The question is which of 11 films with (001) faces has an electron affinity of 0.62 eV, within 0.10 eV. The electron affinity is calculated with HSE06@PBE in GPAW 26.7.0, one candidate at a time. The crystal structures were relaxed beforehand with PBEsol, not with the method used for these values.

Earlier calculations give the following band gaps for the candidates:

| candidate | crystal structure | film | band gap (eV) |
|---|---|---|---|
| NaCl(001) | rock salt | 8.4 Å | 6.35 |
| ZnP2(001) | P4_12_12 | 13.8 Å | 2.19 |
| SiO2(001) | P4_32_12 | 8.8 Å | 5.54 |
| KF(001) | rock salt | 15.9 Å | 7.18 |
| YNbO4(001) | P2/c | 5.3 Å | 6.08 |
| CsCl(001) | rock salt | 3.4 Å | 5.61 |
| Si5Se2O8(001) | – | 9 Å, Se at the surface | 3.53 |
| AlGaO3(001) | C2/m | 16.7 Å | 3.73 |
| ZnWO4(001) | P2/c | 7.4 Å | 3.89 |
| GaCl2(001) | Pnna | 4.7 Å | 5.20 |
| SrCO3(001) | Pnma | 16.8 Å | 5.24 |

Earlier results for films with (001) faces show that those with a larger band gap mostly have a smaller electron affinity. That is a useful guide when choosing the next candidate.

I started with AlGaO3(001), which gives 4.28 eV. To bring the value down, the next candidate needs a larger band gap. That is KF(001), with 7.18 eV, which gives 0.64 eV. So this crystal is the one, found after two runs.